**Matching a wanted net spin moment per atom within crystals of space group Cmmm**

Among 11 crystals of space group Cmmm, one with a net spin moment per atom of 0.58 μB, within 0.05 μB, is sought. Calculations use LDA in GPAW, for one candidate at a time.

The following table lists the volume per atom of the candidates. All values come from earlier calculations.

| candidate | volume per atom (Å³) |
|---|---|
| CrCu5 | 11.4 |
| CrPt5 | 14.2 |
| CoRh | 12.2 |
| Mn2FePd3 | 13.2 |
| MnMo | 12.8 |
| VMnO4 | 9.0 |
| VFeO4 | 8.9 |
| VCrO4 | 9.2 |
| CoRu | 12.0 |
| FeRh | 12.5 |
| CoPt3O6 | 10.6 |

The choice follows a trend seen in earlier results for crystals of space group Cmmm. Those with a larger volume per atom mostly have a larger net spin moment per atom.

First comes CoPt3O6. Its result is 0.30 μB. The result is too low. We turn to a larger volume per atom and choose CrCu5 (11.4 Å³). It yields 0.58 μB. This crystal meets the target of 0.58 μB. No more candidates need testing.